The task is to find the biaxial strain in the (001) plane at which SiGeO4 (C2) has an effective electron mass of 0.847 mₑ, within 0.008 mₑ. The runs use vdW-DF-cx in SIESTA. All structures come from an earlier relaxation with PBE, a different method. At settings other than -3.6, -2.4, -1.2 and 0 %, no runs are possible.

To begin, 0 % is tried, giving 0.962 mₑ.

At the outermost setting the value was already too high. The remaining settings therefore all lie on one side, and -1.2 % comes next, giving 0.904 mₑ.

Drawing a straight line through the last two results puts the target at about -2.4 %, so -2.4 % is run next and gives 0.845 mₑ.

That result is close enough to the target of 0.847 mₑ, and the search stops after three runs.